### Biaxial strain in the (100) plane needed to reach a target mean nearest-neighbour distance in NbAlBr2N2 (Pm)

Using PBE+D3(BJ) in VASP, we determine at which biaxial strain in the (100) plane the mean nearest-neighbour distance of NbAlBr2N2 (Pm) comes to 2.192 Å, within 0.001 Å. The data set covers the settings -0.5, 0, +0.5 and +1 % and no others.

The first run, at 0 %, gives 2.188 Å.

The value so far is too low. Since stretching a crystal usually moves its atoms apart, the next setting to try is +0.5 %, which gives 2.193 Å.

This meets the target within the tolerance, and the search stops after two runs.

Exactly 2.192 Å would lie at about +0.400 %, according to an interpolation between the runs.